The aim is to find, among 9 crystals that contain hafnium, a crystal whose band gap comes to 1.0 eV within 0.1 eV. The band gap of one candidate at a time is calculated with PBE in CP2K 2026.2. The crystal structures used here had already been relaxed with PBEsol before these calculations were run. Before any calculation of the target property, the mean atomic mass of every candidate was already available, as listed below.

```
candidate,mean atomic mass (u)
Hf2SiGeO8 (Pmmm),48.81
Zr3Hf (Cu3Au type),113.04
ZrHfCN (R3m),73.93
BaHfAl2O6 (P4/mmm),46.58
Hf3TiO8 (C222),59.28
HfGeO4 (P2/c),52.52
HfWO5 (Pmn2_1),63.19
Hf3GeO8 (Amm2),61.34
HfSn3O8 (Pmmm),55.22
```

The choice of candidates followed a trend seen in earlier results for crystals that contain hafnium, where a higher mean atomic mass mostly comes with a smaller band gap.

1. Calculating Hf2SiGeO8 first yields a band gap of 1.6 eV.
2. That result is too high, so the next candidate is a crystal with a higher mean atomic mass: Hf3TiO8, whose mean atomic mass is 59.28 u. It gives 3.0 eV.
3. The result for Hf3TiO8 moved away from the target, against the rule of thumb, which shows that the mean atomic mass is not all that matters. The search continues from here. To bring the value down, the search turns to ZrHfCN, which has a higher mean atomic mass of 73.93 u. Its result is 0.0 eV.
4. The last two results, joined by a straight line, point to a mean atomic mass of about 69.05 u. Since HfWO5 comes nearest among those left, with 63.19 u, it is calculated next and gives 1.0 eV.

This crystal is therefore the one the search was looking for, found after four runs.